Adjusting biaxial strain in the (001) plane to reach a chosen density in TiRu2W (P4/mmm)

This workflow looks for the biaxial strain in the (001) plane that brings the density of TiRu2W (P4/mmm) to 12.9 g/cm³, allowing a deviation of 0.1 g/cm³, and answers the question with PBEsol calculations in VASP 6.6.1. The available settings are -3, -1.5, 0, +1.5 and +3 %, and runs at any other setting are not possible.

Starting at 0 %, the workflow obtains 12.6 g/cm³.

The value obtained so far is too low. Because stretching a crystal usually lowers its density, the search moves to -3 %, which gives 12.9 g/cm³. Since the result falls inside the tolerance, the search is complete after two runs.